Picking a crystal by effective electron mass from among crystals of space group Fm-3m

Our goal is to find, among 14 crystals of space group Fm-3m, a crystal with an effective electron mass of 0.142 mₑ, to within 0.010 mₑ. The effective electron mass is calculated with PBEsol in CP2K, one candidate at a time.

Here is the band gap for each candidate, known from earlier calculations:

| candidate | band gap (eV) |
|---|---|
| Ca2ZrTiO6 | 2.405 |
| NaLaHf2O6 | 3.068 |
| KLaTi2O6 | 1.662 |
| BaSn2PbO6 | 0.378 |
| SrMgTi2O6 | 1.881 |
| K2SiF6 | 7.346 |
| Cs2TeBr6 | 1.827 |
| Cs2TaNbO6 | 1.471 |
| K2CuBiCl6 | 0.728 |
| Cs2SiF6 | 7.108 |
| NaTl2RhF6 | 1.622 |
| LuYF6 | 6.346 |
| Ba2NaBrO6 | 0.741 |
| Ca2SiGeO6 | 1.561 |

We can use a trend from earlier results: among crystals of space group Fm-3m, the band gap and the effective electron mass mostly rise together. So when the effective electron mass should be larger, we pick a candidate whose band gap is larger. We start with Ca2ZrTiO6, and its effective electron mass comes out as 0.549 mₑ. Too high. BaSn2PbO6, whose band gap is 0.378 eV, is smaller in band gap and gives 0.144 mₑ. This is the one, so we stop the search here.